## Screening crystals that contain nitrogen for a given maximum zone-centre phonon frequency without LO shift

The task is to pick out, from 11 crystals that contain nitrogen, a crystal whose maximum zone-centre phonon frequency without LO shift is 664 cm⁻¹ within 5 cm⁻¹. Candidates are run one after another with PET-OMat-S in UPET 0.3.1. From previous calculations, the mean nearest-neighbour distance of each candidate is as follows.

```
candidate  structure  mean nearest-neighbour distance (Å)
HfWN2           Imm2                                 2.22
Ni2BrN          P3m1                                 1.98
TaNbN2          P3m1                                 2.00
YSc2GaN4        Pmmm                                 2.23
Zr3CN2         P-3m1                                 2.30
TaW7N8          Fmm2                                 2.21
YSc2In2N5       I4mm                                 2.28
ScGaB2N4       P-42m                                 1.74
Ti2NbCN2        P3m1                                 2.14
Ta2NbN3     P6_3/mmc                                 2.23
ZrTi5N6        P-3m1                                 2.15
```

Within crystals that contain nitrogen, earlier results suggest that a larger mean nearest-neighbour distance mostly means a lower maximum zone-centre phonon frequency without LO shift. Candidates picked with that in mind.

Started with Ni2BrN. Its maximum zone-centre phonon frequency without LO shift comes out at 678 cm⁻¹. Since the last result is too high, tried TaNbN2 (a larger mean nearest-neighbour distance, 2.00 Å) and got 665 cm⁻¹. Match found: this is the crystal that was looked for. Search closed.